Screening films that contain indium for a chosen electron affinity

The task: find, among 11 films that contain indium, a crystal whose electron affinity is 4.354 eV within 0.040 eV. We run r2SCAN in VASP 6.6.1, one candidate at a time.

We already have the band gap for all candidates from earlier calculations. Here they are.

```
candidate           crystal structure    film  band gap (eV)
AlIn2SbP2(010)                   Imm2   4.3 Å           1.25
AlInSbP(11-20)                    R3m  10.8 Å           1.10
In5As4P(100)                    I-4m2   8.6 Å           1.21
Al2GaIn2As5(11-20)                R3m   6.2 Å           0.71
AlGaInAs3(11-20)                 P3m1   4.1 Å           2.05
In3As2P(100)                    I-4m2   8.5 Å           1.26
InAs(10-10)                  wurtzite  14.9 Å           0.72
ScAl2InN4(11-20)                 P3m1   6.6 Å           1.92
InBP2(11-20)                     P3m1   3.6 Å           1.10
AlIn2Sb3(010)                    Imm2  13.6 Å           1.06
Al2InBi2As(010)                    Cm   8.9 Å           0.98
```

For films that contain indium, earlier results point to a pattern: when the band gap is larger, the electron affinity is mostly smaller. We choose candidates with that in mind. The first candidate is AlIn2Sb3(010), and its electron affinity comes out as 3.750 eV. Below the target, so a smaller band gap is next: Al2GaIn2As5(11-20) with 0.71 eV. Result: 4.675 eV. Drawing a line through the last two points, the target sits near a band gap of 0.83 eV. InAs(10-10) comes closest with 0.72 eV and gives 4.365 eV. So this crystal is the one we were looking for.